Matching a required Debye temperature within a set of crystals that contain germanium

The task was to find which of 14 crystals that contain germanium has a Debye temperature of 293.91 K, within 10.00 K. The Debye temperature was calculated for one candidate at a time with PBEsol in the unnamed plane-wave code.

From earlier calculations, the mean nearest-neighbour distance was available for every candidate:

| candidate | structure | mean nearest-neighbour distance (Å) |
|---|---|---|
| ZnGeP2 | P-4m2 | 2.329 |
| Si6GeSnO16 | C2 | 1.641 |
| Cd2SiGeAsP3 | P1 | 2.348 |
| Ge3Sn3N8 | Imm2 | 1.996 |
| MgGeN2 | P3m1 | 1.876 |
| BeCu2GeTe2Se2 | C2 | 2.355 |
| GeTe | rock salt | 2.954 |
| GeC | zinc blende | 1.977 |
| Mg3Si2GeP3N3 | P31m | 1.954 |
| W2Si3Ge | Amm2 | 2.607 |
| TiSi2GeO8 | C2 | 1.651 |
| SrCdGe | P-6m2 | 2.895 |
| Ge11Sn | P3m1 | 2.477 |
| Ge3SnSe8 | C2 | 2.386 |

Earlier results for crystals that contain germanium showed that those with a larger mean nearest-neighbour distance mostly had a lower Debye temperature. This trend was used to choose the next candidate.

MgGeN2 was calculated first. Its Debye temperature came out at 587.35 K.

The value was above the target. W2Si3Ge followed, with a larger mean nearest-neighbour distance of 2.607 Å, and yielded 576.78 K.

To bring the value down, a larger mean nearest-neighbour distance was needed. GeTe, at 2.954 Å, was calculated and returned 298.16 K.

The requirement was met, and no further crystals were examined.